The question is which of 10 point defects in crystals that contain manganese has a substitution energy of 0.87 eV, within 0.09 eV. I calculated the substitution energy for one candidate at a time, with PBE in VASP 6.6.1.

Earlier calculations give the distance to the site's neighbours of each candidate. Here they are:

| candidate | crystal structure | defect | mean distance to neighbours (Å) |
|---|---|---|---|
| LiNbMnO4 | P4_322 | F-doped, cell of 28 atoms | 2.0421 |
| MnPt3 | Cu3Au type | In-doped, cell of 32 atoms | 2.8345 |
| MnF2 | P4_2/mnm | Fe-doped, cell of 24 atoms | 2.1106 |
| Mn2Ni3Pd3 | P-4m2 | Cu-doped, cell of 32 atoms | 2.6898 |
| MnSiO4 | Cmmm | Fe-doped, cell of 36 atoms | 1.8848 |
| Mn2BiSbO6 | R3 | Cd-doped, cell of 30 atoms | 2.2926 |
| MnO | rock salt | Sb-doped, cell of 32 atoms | 2.3142 |
| Mn3Ga | Fm-3m | Fe-doped, cell of 32 atoms | 2.4708 |
| Mg2Mn2N | Cmmm | Cu-doped, cell of 30 atoms | 2.8822 |
| BaMgMnO3 | Imm2 | Ga-doped, cell of 36 atoms | 2.0350 |

For point defects in crystals that contain manganese, earlier results link the two properties in opposite directions. Those with a larger distance to the site's neighbours mostly have a lower substitution energy. I picked candidates on that basis. The first candidate is Cu-doped Mg2Mn2N. Its substitution energy comes out as −1.18 eV. The result is below the target. I moved to a crystal with a smaller distance to the site's neighbours, Sb-doped MnO with 2.3142 Å. It comes out at 2.29 eV. Joining the last two results with a straight line, the target falls at a distance to the site's neighbours of about 2.5466 Å. Of the remaining crystals, Fe-doped Mn3Ga is closest, at 2.4708 Å. It gives 0.04 eV. I stopped the search after three runs without a match. We were aiming for 0.87 eV. The results and the search rule put the wanted distance to the site's neighbours between 2.3142 Å and 2.4708 Å. No candidate left untried has a distance to the site's neighbours in that window. The closest was Fe-doped Mn3Ga, with 0.04 eV.